The question here was which of the 10 crystals that contain titanium reaches a minimum direct gap of 1.85 eV to within 0.06 eV. I used N12 in VASP 6.6.1 and calculated the candidates one after the other.

For each candidate, the mean nearest-neighbour distance is known from earlier calculations, as shown in the following table.

```
candidate          structure  mean nearest-neighbour distance (Å)
TiZn2SnO6                 R3                                 1.95
Zr2TiGeO8                I-4                                 1.85
HfTiZn2O6                 R3                                 1.95
ZrTiZn2O6                 R3                                 1.95
SrTiO3                I4/mcm                                 2.08
MgTiO3                   R3c                                 1.87
TiZn2PbO6                 R3                                 1.96
TiZn2GeO6                 R3                                 1.89
BaTiO3      cubic perovskite                                 2.15
TiCdCu2Te4             I-42m                                 2.61
```

For crystals that contain titanium, earlier results suggest that the minimum direct gap is mostly smaller when the mean nearest-neighbour distance is larger. I used this rule to pick candidates.

For TiZn2SnO6, the first candidate, I got a minimum direct gap of 2.92 eV. This was too high, so I chose a crystal with a larger mean nearest-neighbour distance next: BaTiO3, whose mean nearest-neighbour distance is 2.15 Å. It gave 1.85 eV. That meets the target of 1.85 eV within the tolerance, so this is the crystal I wanted, found after two runs.